We look for the strain along [1-100] under uniaxial stress that brings the uniaxial stress of B2PN (P3m1) to 3.12 GPa within 0.30 GPa, using BLYP in VASP. The set of possible settings consists of -1, -0.5, +0.5 and +1 % and nothing in between.

A first run at +0.5 % returns 1.68 GPa.

The current result is too low. We use the fact that more stretching needs more tensile stress and choose +1 % as the next setting. This run gives 3.06 GPa. That is close enough to the target 3.12 GPa, and the search ends. It takes two runs in total.